## Screening films that contain germanium for a target ionisation energy

Among 11 films that contain germanium, one with an ionisation energy of 8.597 eV (tolerance 0.100 eV) is sought. Candidates are calculated one after the other with r2SCAN in VASP 6.6.1. These calculations start from structures that had previously been relaxed with LDA.

The table below gives the band gap of the candidates, as obtained in earlier calculations.

| candidate | crystal structure | film | band gap (eV) |
|---|---|---|---|
| GeSnS2(010) | Cm | 7.7 Å | 0.946 |
| Si3Ge(100) | C2/m | 18.9 Å, H-capped | 0.972 |
| GeO2(0001) | P3_121 | 11.2 Å | 3.804 |
| Sc2GeTe3Se(010) | Imm2 | 8.6 Å | 0.335 |
| Sc2GeTe2Se2(100) | Imm2 | 8.3 Å | 0.495 |
| GeS2(0001) | P3_221 | 9.2 Å | 1.638 |
| SiGeO4(100) | Pmn2_1 | 8.3 Å | 1.914 |
| Ge5Te4S(010) | Cm | 8.1 Å | 0.736 |
| GeSn(10-10) | wurtzite | 7.4 Å, H-capped | 1.072 |
| Si2GeN4(010) | P2_1/m | 7.4 Å | 1.293 |
| Ge2Sb2Se5(010) | Cm | 11.2 Å | 0.614 |

Earlier results for films that contain germanium show that those with a larger band gap mostly have a higher ionisation energy. This guides the choice of the next candidate.

We start with GeSn(10-10), which gives 4.620 eV. That is below the target, so we choose SiGeO4(100), whose band gap of 1.914 eV is larger. It gives 7.145 eV. To bring the value up, we go to a larger band gap. The candidate GeO2(0001), at 3.804 eV, gives 8.667 eV. The search is complete after three runs, with this crystal as the result.